Using PET-MAD-S 1.6 in UPET, we search for the strain along [100] under uniaxial stress at which the density of Ta4Nb4As3P5 (Pm) equals 9.25 g/cm³ to within 0.01 g/cm³. The only settings at which we can run the calculation are -0.8, 0, +0.8 and +1.6 %.

We begin at 0 %, where the calculation yields 9.30 g/cm³. To correct a value that is too high, we use the fact that stretching a crystal usually lowers its density. It points to +1.6 % as the next setting, for which we find 9.25 g/cm³. This meets the target of 9.25 g/cm³ within the tolerance, which brings the search to an end.